Goal: find which of 9 crystals of two elements has a Fermi velocity of 2.93 ×10⁵ m/s, within 0.20 ×10⁵ m/s. Candidates are calculated one at a time with PBE in GPAW 26.7.0.

The mean atomic mass of each candidate is already known:

```
candidate   structure  mean atomic mass (u)
TiSb        rock salt                    85
TaW2            P-3m1                   183
Co3Ag      Cu3Au type                    71
SrCd        CsCl type                   100
WN          rock salt                    99
Ir3Mo           P-6m2                   168
PtO2         fluorite                    76
Ti2Si            R-3m                    41
TaNb           P4/mmm                   137
```

Earlier results show that for crystals of two elements the mean atomic mass and the Fermi velocity mostly rise together: a higher mean atomic mass, a higher Fermi velocity. The choice follows this rule. Run 1, WN: 8.12 ×10⁵ m/s. Above target. The next candidate, Ti2Si, has a lower mean atomic mass of 41 u and gives 2.15 ×10⁵ m/s. The result is below the target, so the next candidate has a higher mean atomic mass. Co3Ag, at 71 u, gives 3.06 ×10⁵ m/s. That matches the target of 2.93 ×10⁵ m/s, so this crystal is the one sought. The search ends after three runs.